## Finding the biaxial strain in the (001) plane that gives GaP (zinc blende) a chosen mean nearest-neighbour distance

The question here is at which biaxial strain in the (001) plane the mean nearest-neighbour distance of GaP (zinc blende) reaches 2.366 Å, within 0.002 Å. We answer it with PBEsol calculations in Quantum ESPRESSO 7.5. Keep in mind that calculations can be run only at -1.5, 0, +1.5 and +3 %, so the answer has to be one of these settings.

The first run, at 0 %, gives 2.355 Å. The result so far is too low, and stretching a crystal usually moves its atoms apart. On that basis the search continues with +3 %, which returns 2.381 Å. A linear estimate from the last two runs puts the target near +1.3 %. We run at +1.5 %, the closest setting available, and get 2.367 Å. With this result inside the tolerance, the search is complete. It took three runs in total.